**Matching the band gap of Al4SbAs3 (P-43m) to a target value through the share of Al replaced by Ga**

The aim is a band gap of 0.49 eV for Al4SbAs3 (P-43m), within 0.03 eV. The share of Al replaced by Ga required is searched for with LDA in Quantum ESPRESSO 7.5. Structures relaxed previously with r2SCAN were used for these calculations. No settings other than 0, 25, 50 and 100 % were considered in the runs.

At 100 %, the first run yields 0.00 eV. The first run was made at the extreme setting and gave a value that is too low, so only settings on one side remain. The next run, at 50 %, gives 0.31 eV. The target is estimated at about 21 % by a straight line through the last two points. A run at 25 %, the nearest available setting, gives 0.49 eV. The target is thus met within the tolerance after three runs.